Finding the biaxial strain in the (0001) plane that gives CoAsO3 (R3c) the mean nearest-neighbour distance we want

We run VASP 6.6.1 with PBEsol on CoAsO3 (R3c) and change the biaxial strain in the (0001) plane until the mean nearest-neighbour distance lands on 1.9188 Å, within 0.0006 Å. The runs are limited to 0, +1, +2 and +3 %, and nothing in between.

Running first at 0 %, we get 1.9018 Å.

Right now we are too low. Here the physics helps: stretching a crystal usually moves its atoms apart. That points us to +2 %, which gives 1.9170 Å.

That step goes the right way but not far enough, so we push on to +3 %, which gives 1.9200 Å.

Between +2 % and +3 % there is no other setting, and the target of 1.9188 Å lies between their results. Neither is within the tolerance, so we report the closer one, +3 %, with 1.9200 Å. Linear interpolation puts the target at about +2.6 %.